**Matching a target mean nearest-neighbour distance in VCo (CsCl type) by varying the share of V replaced by Hf**

The task is set for VCo (CsCl type). At which share of V replaced by Hf does its mean nearest-neighbour distance come to 2.74 Å, within 0.01 Å? Calculations with r2SCAN-L in VASP are used to answer this. Calculations can be carried out at 0, 25, 50, 75 and 100 %, and at no other settings.

The first run is made at 50 %. It gives 2.63 Å.

This result is too low. To find the direction, a second run is needed. At 0 %, it gives 2.51 Å.

The target is placed at about 96 % by a straight line through the last two runs. The run at 100 %, the nearest setting, gives 2.74 Å.

With this, the tolerance is met after three runs. No further runs are made.

The following table shows all runs described so far. Earlier runs are placed first.

| share replaced (%) | mean nearest-neighbour distance (Å) |
|---|---|
| 50 | 2.63 |
| 0 | 2.51 |
| 100 | 2.74 |